Which of the crystals of four elements has the wanted mean nearest-neighbour distance?

This example searches 10 crystals of four elements for a mean nearest-neighbour distance of 2.555 Å, within 0.020 Å. Using SIESTA with RPBE, we calculate the candidates one by one. The mean atomic mass is already known for every candidate and is listed in the table below.

| candidate | mean atomic mass (u) |
|---|---|
| Al2GaInO6 (R3) | 33.5 |
| VZn4AlO8 (P2/m) | 33.4 |
| SnPbSO2 (P4/mmm) | 78.0 |
| SiSnPbC (P3m1) | 91.5 |
| AlCoNiIr (F-43m) | 84.2 |
| LaSc2BiO6 (R32) | 53.4 |
| GaInCu2O4 (P-3m1) | 47.0 |
| ZrHfSi2O8 (Immm) | 37.8 |
| Ba2ZrHfO6 (Fm-3m) | 64.0 |
| LuNi2B2C (I4/mmm) | 54.3 |

Since earlier results for crystals of four elements show that a higher mean atomic mass mostly goes with a larger mean nearest-neighbour distance, we can use the mean atomic mass to guide the choice.

For the first candidate, LaSc2BiO6, the mean nearest-neighbour distance is 2.173 Å. Below the target: a higher mean atomic mass is needed, and AlCoNiIr, at 84.2 u, gives 2.553 Å. That is close enough to 2.555 Å, and the search ends with this crystal.